# Tuning the ionisation energy of ZrTi2SnS8 (single layer) by biaxial strain in its plane

For ZrTi2SnS8 (single layer), we need the biaxial strain in its plane at which its ionisation energy comes to 6.316 eV within 0.010 eV. We find it with PBEsol runs in GPAW. Only the settings 0, +1, +2 and +4 % are available for runs.

First, at 0 %: 6.162 eV.

Starting from an extreme setting left just one direction open once the first value proved too low. Next in line is +1 %, which yields 6.245 eV.

Linearly, the last two runs point to about +1.9 %. Running at +2 %, the nearest available, yields 6.321 eV.

This lies within the tolerance of the target, so the search ends after three runs.